Matching a desired product of resistivity and mean free path within a set of crystals of space group Immm that contain carbon

The question here is which of 12 crystals of space group Immm that contain carbon has a product of resistivity and mean free path of 9.869 ×10⁻¹⁶ Ω m², within 0.300 ×10⁻¹⁶ Ω m². The product of resistivity and mean free path is calculated one candidate at a time with PBE in VASP. For each candidate, the volume per atom is already known from previous calculations. The values are:

```
candidate  volume per atom (Å³)
TaV2C3                      9.8
Zr3C2N                     12.8
Zr2NbC3                    12.4
Zr2TiC3                    12.2
Hf3C2N                     12.3
Ti3CN2                      9.8
Ta2VC3                     10.6
Hf3CN2                     12.0
HfTa2C3                    11.6
Zr3CN2                     12.5
ZrNb2C3                    11.8
Nb3CN2                     11.0
```

The choice of candidates is guided by earlier results for crystals of space group Immm that contain carbon, in which a larger volume per atom mostly came with a larger product of resistivity and mean free path.

1. The search begins with Nb3CN2. Its calculated product of resistivity and mean free path is 7.267 ×10⁻¹⁶ Ω m².
2. Since the value is too low, the next candidate is HfTa2C3, with a larger volume per atom of 11.6 Å³. Its result is 9.623 ×10⁻¹⁶ Ω m².

Since this is within the tolerance of the target, no further crystals need to be examined.